## Finding the biaxial strain in the (10-10) plane that gives NiPd (WC type) a target density

At what biaxial strain in the (10-10) plane does NiPd (WC type) reach a density of 10.882 g/cm³, within 0.020 g/cm³? I worked it out with AM05 calculations in VASP 6.6.1. Keep in mind that I can only compute at -1.5, -0.75, 0, +0.75 and +1.5 %.

First I tried 0 %. That gives 10.795 g/cm³.

So far the value is too low. We know that stretching a crystal usually lowers its density, so the next setting I tried was −0.75 %. It gave 10.870 g/cm³. That meets the target within the tolerance, after two runs.